A wanted effective hole mass among crystals that contain zinc: work so far

The question is which of 10 crystals that contain zinc has an effective hole mass of 0.236 mₑ, within 0.009 mₑ. I answer it by calculating the candidates one after another with PBEsol in VASP. For each candidate, the band gap from earlier calculations is listed below.

```
candidate	band gap (eV)
KZnP (P-6m2)	0.827
MgZn2Te3 (I-4m2)	1.449
CaZnO2 (Cmmm)	1.696
Mg2Zn3Se2S3 (R3m)	1.826
MgZn7Cd2Te10 (Pm)	0.950
Na4MgZn3As4 (I-42m)	0.482
Zn2GaAgS4 (Pmn2_1)	1.585
ZnCd5Se4S2 (R3)	0.777
Mg3Zn3Cd4Hg2S12 (P31m)	1.245
Mg3Zn2CdSe6 (P3m1)	1.218
```

To choose the next candidate, I relied on earlier results for crystals that contain zinc: in these, a larger band gap mostly comes with a larger effective hole mass.

I started with Mg2Zn3Se2S3. Its effective hole mass comes out as 0.400 mₑ. Above target, so the next candidate is CaZnO2, with a smaller band gap of 1.696 eV. It gives 3.708 mₑ. The rule of thumb failed for CaZnO2, whose result moved away from the target. The band gap alone does not settle it, so the search continues. Since the result is too high, I moved to Na4MgZn3As4, whose band gap is smaller at 0.482 eV. The result is 0.143 mₑ. The value is too low. So the next pick is ZnCd5Se4S2, whose band gap is larger, at 0.777 eV. It gives 0.211 mₑ. Drawing a straight line through the two latest results suggests a band gap of roughly 0.885 eV. The closest remaining crystal is KZnP, at 0.827 eV, which yields 0.242 mₑ. With this result, I have found the crystal I was looking for, after five runs.